## Screening crystals that contain fluorine for a specified band gap

Exercise: which of 12 crystals that contain fluorine has a band gap of 5.9 eV, within 0.3 eV? The band gap is calculated with WC in Quantum ESPRESSO, one candidate at a time. The structures had been relaxed beforehand with a different method, PBE.

The mean atomic mass of each candidate is already known:

| candidate | mean atomic mass (u) |
|---|---|
| SrMgF4 (Pmn2_1) | 31 |
| Rb2CrHgF6 (Fm-3m) | 54 |
| Cs2GaTlCl3F3 (R3m) | 70 |
| Cd3Br2Cl2F2 (Fmmm) | 67 |
| MgPbF4 (Pmn2_1) | 51 |
| AgF (rock salt) | 63 |
| RbAsF6 (R-3) | 34 |
| CaF2 (fluorite) | 26 |
| Cr2F5 (C2/c) | 28 |
| Cs2HF (R-3m) | 71 |
| Ca3MgF8 (Pm-3m) | 25 |
| CaMgF4 (P4/mmm) | 23 |

Earlier results for crystals that contain fluorine show mean atomic mass and band gap mostly moving in opposite directions: a higher mean atomic mass, a smaller band gap. The next candidate is chosen accordingly.

1. First, MgPbF4. Its band gap comes out as 4.4 eV.
2. Since the value is too low, RbAsF6 follows, its mean atomic mass being lower at 34 u. It yields 5.1 eV.
3. The result is below the target, so we move to a lower mean atomic mass and take Cr2F5, at 28 u. Result: 0.3 eV.
4. Cr2F5 goes the wrong way, contrary to the rule of thumb. So mean atomic mass is not the whole story. We go on. To bring the value up, we choose a lower mean atomic mass. CaMgF4 has 23 u and gives 6.0 eV.

This crystal meets the tolerance and ends the search.